# Finding the shear strain between [0001] and [1-100] at which Ge2SnTe2Se (P3m1) reaches a wanted band gap

At which shear strain between [0001] and [1-100] does the band gap of Ge2SnTe2Se (P3m1) reach 0.35 eV, within 0.01 eV? We answer this with HSE06@PBE calculations in GPAW. Before the calculations, the structures were relaxed using LDA. Runs can be performed at 0, +1.8, +3.6 and +5.4 %, but not at any intermediate setting.

Our first run is at 0 % and gives 0.44 eV. The first run used an end setting of the range and gave a value that is too high, so only settings on one side remain. We therefore continue with +1.8 %, which gives 0.41 eV. A straight line through the last two runs reaches the target at about +5.4 %. The nearest available setting, +5.4 %, gives 0.35 eV. That result meets the target of 0.35 eV within the tolerance, and we stop after three runs.